The target is a transverse strain of -0.453 % for BeS (zinc blende), within 0.050 %. The corresponding strain along [111] under uniaxial stress is located by a sequence of PBEsol calculations in Quantum ESPRESSO. Only the settings -3, -1.5, +1.5 and +3 % are accessible to the calculations.

The search begins at +1.5 %, where the value is -0.240 %.

The current value is too high. It is known that a crystal that is stretched in one direction usually shrinks across it. The search therefore moves to +3 %, which yields -0.461 %.

With this result inside the tolerance, the search ends.

If the runs are interpolated, exactly -0.453 % is reached at roughly +2.95 %.